Question: at which share of As replaced by P does the volume per atom of AlInAs2 (P-4m2) reach 25.43 Å³, within 0.10 Å³? Calculations with PET-OMAD-S in UPET answer it. We can run at 0, 25, 50, 75 and 100 % only.

Starting at 75 % gives 23.38 Å³. The result is too low. To find the direction, a second run is made at 100 %, which gives 22.76 Å³. The last step went the wrong way, so the next run is on the other side, at 25 %: 24.70 Å³. Moving further in the same direction, to 0 %, gives 25.41 Å³. The result is within tolerance, which ends the search after four runs.